### Searching among crystals that contain boron for a crystal with a chosen volume per atom

Among 12 crystals that contain boron, one with a volume per atom of 7.506 Å³ within 0.400 Å³ is sought. The calculations use PET-OMat-S in UPET, one candidate at a time.

For all candidates the mean atomic mass is known in advance, as the table shows.

\begin{tabular}{lr}
\hline
candidate & mean atomic mass (u) \\
\hline
AlB4P4N (R3m) & 20.81 \\
B6O (R-3m) & 11.55 \\
KAg2BN2 (I4/mmm) & 48.94 \\
AlB3As2N2 (R3m) & 29.66 \\
ScB12 (Fm-3m) & 13.44 \\
B8Bi3SbAs4 (I-4m2) & 70.93 \\
TaVB2 (R-3m) & 63.38 \\
LiPt3B (P6/mmm) & 120.60 \\
Al6GaBN8 (F-43m) & 22.16 \\
Al2B3Sb5 (R3m) & 69.52 \\
CrMoB8 (C2/m) & 23.44 \\
FeNiB2 (P2\_1/m) & 34.04 \\
\hline
\end{tabular}

Among crystals that contain boron, a higher mean atomic mass has mostly gone with a larger volume per atom in earlier results, and the choice here follows this.

The search begins with Al2B3Sb5, which gives 22.742 Å³. Since the result is above the target, B6O is chosen next for its lower mean atomic mass of 11.55 u. Its result is 7.387 Å³. With this result the crystal that was looked for has been found.